At which biaxial strain in the (001) plane does W4TeSe7 (Pm) reach a volume per atom of 20.89 Å³, within 0.05 Å³? This is answered with r2SCAN+D3(BJ) calculations in VASP. Only the settings -1.6, -0.8, 0, +0.8 and +1.6 % are available for calculation.

The first run, at +0.8 %, gives 21.45 Å³.
The search has so far given a value that is too high. We used the fact that stretching a crystal usually gives it more volume to choose the next setting. That setting is -0.8 %. The result is 20.92 Å³.
The target is met within the tolerance. The search ends with this run.